**Picking a crystal by its band gap from among crystals of four elements**

I had 12 crystals of four elements and wanted one with a band gap of 2.1 eV, give or take 0.1 eV. Using AM05 in SIESTA, I calculated the band gap for one candidate after another.

Here is the formation energy of each candidate, as found in earlier calculations.

| candidate | formation energy (eV/atom) |
|---|---|
| Ta2NbWGe8 (Pmmm) | -0.2262 |
| KGeI2Br (P4/mmm) | -1.0470 |
| Rb2KTa3O9 (P3m1) | -2.7080 |
| ZnBe3SO3 (Pm) | -1.8460 |
| Li2NbBiSe6 (R-3) | -0.5420 |
| ZrGe2SnO6 (P4/mmm) | -1.5468 |
| Al2GaInP4 (P-4m2) | -0.4042 |
| Sn2Pb6Te5Se3 (Amm2) | -0.4445 |
| SrLi2Nb2O7 (I4/mmm) | -2.7315 |
| ZnCdSeS (R3m) | -0.5906 |
| In2CdSiO6 (R-3) | -1.6942 |
| BaSrZr2O6 (Amm2) | -3.4048 |

Earlier results for crystals of four elements show that those with a higher formation energy mostly have a smaller band gap, and I used this to guide my choice.

I began with ZnCdSeS and got 1.3 eV.

Since the value is too low, I chose ZrGe2SnO6, with a formation energy of -1.5468 eV/atom, which is lower. The result is 1.5 eV.

Falling short of the target, I turned to a crystal with a lower formation energy, ZnBe3SO3 at -1.8460 eV/atom. It gives 1.7 eV.

By a straight line through the last two points, the target should lie at a formation energy near -2.4444 eV/atom. I chose Rb2KTa3O9 (-2.7080 eV/atom) and got 2.1 eV.

So this is the crystal the search was meant to find.